**Screening crystals that contain zinc for a target electronic permittivity**

Which of 8 crystals that contain zinc has an electronic permittivity of 7.492, within 0.100? The electronic permittivity is calculated with EV93 in VASP for one candidate at a time. Geometry relaxation was done separately, with r2SCAN. The table below lists the band gap of every candidate, taken from earlier calculations.

```
candidate    structure  band gap (eV)
Zn2AlCuTe4       I-42m           1.58
La2ZnSiO6          R-3           4.26
ZnS           wurtzite           2.93
ZnSe          wurtzite           2.02
ZnSnO3             R3c           1.73
MgZnAlCuTe4        I-4           1.78
ZnS                R3m           2.92
Zn2SeS              Cm           2.42
```

For crystals that contain zinc, earlier results indicate that electronic permittivities mostly fall as band gaps rise. Candidates are chosen accordingly.

The first candidate is Zn2AlCuTe4, with an electronic permittivity of 8.399.

Too high. Next is ZnSe, with the larger band gap of 2.02 eV, giving 6.227.

From a straight line through the last two points, the target corresponds to a band gap of about 1.76 eV. MgZnAlCuTe4, at 1.78 eV, comes nearest among those left and yields 7.473.

This crystal is the one sought. Search complete.